## Searching crystals of three elements for a target density

Which of 9 crystals of three elements has a density of 9.1 g/cm³, within 0.3 g/cm³? Candidates are calculated one at a time with SevenNet-l3i5 using SevenNet 0.13.0.

The table below gives the known mean atomic mass of every candidate.

```
candidate	mean atomic mass (u)
HfNbB4 (Immm)	52.44
TaNb5Fe7 (R3m)	79.72
AlGa2N3 (Imm2)	34.74
Al2SnC2 (P-3m1)	39.34
La2ZnO4 (I4/mmm)	58.17
TiSiO4 (Pmma)	23.32
Si2GeO6 (C222)	24.98
K4CdP2 (R-3m)	47.25
In3CuAu2 (P-3m1)	133.66
```

Among crystals of three elements, a higher mean atomic mass usually goes with a higher density. The search uses this to pick the next candidate.

For Al2SnC2, the first candidate, the density is 4.8 g/cm³. The result is below the target. The next candidate should have a higher mean atomic mass. That is TaNb5Fe7, at 79.72 u, which gives 9.3 g/cm³. This crystal meets the target. No further candidates were checked.